The question was at which strain along [010] under uniaxial stress the volume per atom of PbTeO3 (P2_1/m) would come to 18.05 Å³, with a tolerance of 0.01 Å³. Calculations with SevenNet-0 in SevenNet 0.13.0 were used to answer it. Calculations were possible only at -2, -1, 0, +1 and +2 %, so the search was restricted to these settings.

We started at 0 %, which gave 18.09 Å³. So far the value had been too high. It is established that stretching a crystal usually gives it more volume, so −1 % was chosen for the next run, and it gave 18.05 Å³. This met the requirement, and no further runs were made.